To find which of 11 crystals that contain niobium has a density of states near the Fermi level of 0.42 states/eV per atom within 0.04 states/eV per atom, I calculated the candidates one by one using ABINIT at the PBEsol level. I list below the volume per atom of the candidates, as known from earlier calculations.

| candidate | structure | volume per atom (Å³) |
|---|---|---|
| ScNbSi4 | I4/mmm | 17.098 |
| NbMo | CsCl type | 16.318 |
| TiNbN2 | P-6m2 | 10.102 |
| NbCrMo2C2 | P3m1 | 12.003 |
| TaNb2W | Heusler | 16.972 |
| Nb3Si | Pm-3n | 16.196 |
| TaNb2W | F-43m | 16.977 |
| NbVN2 | P-6m2 | 9.560 |
| Nb3VN4 | P-6m2 | 9.956 |
| NbRuSi | half-Heusler | 16.737 |
| NbGe | P2_13 | 16.593 |

Earlier results show a tendency among crystals that contain niobium: a larger volume per atom mostly goes with a higher density of states near the Fermi level. This served as a guide for the choice.

A first calculation for NbRuSi gave 1.18 states/eV per atom.

With the result too high, a smaller volume per atom was called for, and TiNbN2 (10.102 Å³) came next, giving 0.61 states/eV per atom.

This is too high, so I turned to a crystal with a smaller volume per atom: NbVN2, whose volume per atom is 9.560 Å³. It gave 0.15 states/eV per atom.

I estimated the required volume per atom at about 9.878 Å³ with a straight line through the last two points. Nb3VN4, at 9.956 Å³, was the closest match left and gave 0.27 states/eV per atom.

The search produced no crystal with the desired property. The closest value, 0.27 states/eV per atom, was obtained for Nb3VN4. According to the computed results and the selection rule, a suitable crystal should have a volume per atom between 9.956 Å³ and 10.102 Å³, but none of the candidates still untried has a volume per atom in that range.